# Screening crystals of space group P2 for a target effective hole mass

Among 14 crystals of space group P2, the task is to find a crystal whose effective hole mass is 1.24 mₑ to within 0.08 mₑ. The effective hole mass is calculated with PBE, in CP2K 2026.2, candidate by candidate.

Below is the band gap of each candidate, taken from earlier calculations.

```
candidate,band gap (eV)
MgCdW2O8,3.1
CdHgTeS,0.4
YScTa2O8,4.2
Lu2TaNbO8,3.5
LaLuTa2O8,4.1
ZrSnTeS3,1.0
ZrSiGePbO8,1.1
LuYTa2O8,4.1
SiGeSnS6,0.8
LuTa2AlO8,3.6
LaYTaNbO8,3.5
YSc2AlN4,0.7
AlCuMo2O8,0.6
HfSiGePbO8,1.1
```

In crystals of space group P2, as earlier results show, a larger effective hole mass mostly accompanies a larger band gap. The search uses this as a guide. The first candidate is Lu2TaNbO8, with an effective hole mass of 1.97 mₑ. As the value is above the target, MgCdW2O8 is chosen next for its smaller band gap of 3.1 eV. It yields 2.25 mₑ. Against the rule of thumb, MgCdW2O8 lands further from the target. The band gap alone does not decide the outcome, and the search goes on. As the value is above the target, ZrSiGePbO8 is chosen next for its smaller band gap of 1.1 eV. It yields 1.23 mₑ. That matches the target of 1.24 mₑ within the tolerance, so this is the crystal looked for, found after three runs.